The question here is which biaxial strain in the (001) plane brings the volume per atom of ZrAl3 (I4/mmm) to 17.65 Å³, within 0.03 Å³. I ran SevenNet-l3i5 in SevenNet to find it. The available runs cover -2, -1, 0, +1 and +2 % and nothing in between.

My first calculation is at 0 %. It gives 17.49 Å³. At this point the value was too low, and it is known that stretching a crystal usually gives it more volume. Following that, I tried +2 %, which gave 17.82 Å³. A linear estimate gives about +1.0 %. The nearest available setting is +1 %, and there the value is 17.66 Å³. That is within the tolerance, so I ended the search here after three runs.